Task: find the pressure at which the band gap of CaSe (rock salt) reaches 1.83 eV within 0.01 eV, using revPBE+D3(BJ) calculations in CP2K. Only the settings 0, 1.5, 3 and 6 GPa are available for runs.

First, at 0 GPa, the result is 2.09 eV. With the extreme setting the value is too high, which leaves settings on one side only. 1.5 GPa comes next and gives 2.02 eV.

The last two runs, joined by a straight line, point to about 5.6 GPa. At 6 GPa, the closest available, the result is 1.82 eV. This is within the tolerance of the target, so the search ends.